# Which pressure gives ZrW2Mo (P2/m) the desired lattice parameter b

We seek the pressure that brings the lattice parameter b of ZrW2Mo (P2/m) to 4.536 Å. The tolerance is 0.005 Å. Calculations use PBE in VASP 6.6.1. Calculations are available only at 0, 5, 10 and 20 GPa.

The first run, at 0 GPa, gives 4.593 Å.

The current result is too high. It is known that pressure usually shortens the lattice parameters. The search therefore moves to 10 GPa, which gives 4.535 Å.

The tolerance is met, and the search ends here.